We look for the biaxial strain in the (001) plane at which the volume per atom of Si5GeN8 (Pm) reaches 11.59 Å³ within 0.03 Å³, and answer this with PBE calculations in VASP. The available settings are 0, +1.5, +3 and +4.5 %, and no others.

At +3 %, the first run yields 11.36 Å³. The current result is too low. It is known that stretching a crystal usually gives it more volume. The search accordingly steps to +4.5 %, where the value becomes 11.57 Å³. The run at +4.5 % gives 11.57 Å³, which meets the target of 11.59 Å³. The search takes two runs.